# Finding the biaxial strain in the (100) plane that gives W3MoO12 (P4) the wanted band gap

This search looks for the biaxial strain in the (100) plane that gives W3MoO12 (P4) a band gap of 0.73 eV, within 0.01 eV. All runs use PBEsol in Quantum ESPRESSO 7.5. Runs can only be done at the following settings: -3.6, -2.4, -1.2 and 0 %.

We start at 0 % and get 0.68 eV.

With the first run at one end of the range and its value too low, the remaining choices all lie on one side. Running -2.4 % gives 0.73 eV. This is close enough to the target of 0.73 eV, which ends the search after two runs.